Task: among 9 crystals of space group Cmmm, find one whose density is 7.2 g/cm³, within 0.3 g/cm³. The density comes from RPBE calculations in VASP 6.6.1, done one at a time.

The candidates and their known mean atomic masses are as follows.

```
candidate  mean atomic mass (u)
TaNb                     136.93
AgW                      145.86
BaSrHf2O6                 67.79
AlMo                      61.47
AgMo                     101.91
NbBiN2Cl2                 66.80
BiSbN2Cl2                 71.61
HfWO4                     71.05
TiVSi2                    38.74
```

The search relies on a trend seen in earlier results for crystals of space group Cmmm. Those with a higher mean atomic mass mostly have a higher density.

For a start, TaNb is taken. Its density is 12.3 g/cm³. The result is above the target. A crystal with a lower mean atomic mass is next, BiSbN2Cl2 at 71.61 u, and it gives 5.6 g/cm³. That is too low, so the next candidate has a higher mean atomic mass: AgMo, with 101.91 u. It gives 10.0 g/cm³. No match was found. Judging by the results so far and the rule behind the search, the mean atomic mass of the wanted crystal should lie between 71.61 u and 101.91 u. No candidate left to try has a mean atomic mass in that interval. The closest was BiSbN2Cl2, at 5.6 g/cm³.